# Screening crystals of three elements for a target band gap

This entry records a search among 9 crystals of three elements for one with a band gap of 1.74 eV, within 0.20 eV. Candidates are calculated one after another with G0W0@PBEsol, using VASP. The crystal structures were relaxed beforehand with r2SCAN.

The table below gives the known mean atomic mass of every candidate.

| candidate | structure | mean atomic mass (u) |
|---|---|---|
| KNO3 | R3m | 20.2 |
| WMoN2 | P-6m2 | 77.0 |
| HfSnS4 | P-4m2 | 70.9 |
| BaSrS3 | I4_1md | 64.2 |
| Li2TiO3 | C2/c | 18.3 |
| BPO4 | I-4 | 17.6 |
| Sc3AlN4 | Pmmm | 27.2 |
| ScNbO4 | P-4m2 | 33.6 |
| AlGaO3 | R3c | 28.9 |

Among crystals of three elements, a higher mean atomic mass has mostly gone with a smaller band gap in earlier results. The search uses this to pick the next candidate. The first calculation, for ScNbO4, gives a band gap of 3.17 eV. Since this lies above the target, the next candidate is BaSrS3, with a higher mean atomic mass of 64.2 u. It gives 2.88 eV. As the result is too high, the search moves to a higher mean atomic mass, choosing WMoN2 (77.0 u). This gives 0.00 eV. The last two results, joined by a straight line, reach the target at a mean atomic mass of approximately 69.3 u. The next candidate is therefore HfSnS4 (70.9 u), giving 1.98 eV. The search ended without a match. Going by the results so far and the rule that guided the search, the wanted crystal should have a mean atomic mass between 70.9 u and 77.0 u, but none of the untried candidates falls within that range. The closest result was that of HfSnS4, at 1.98 eV.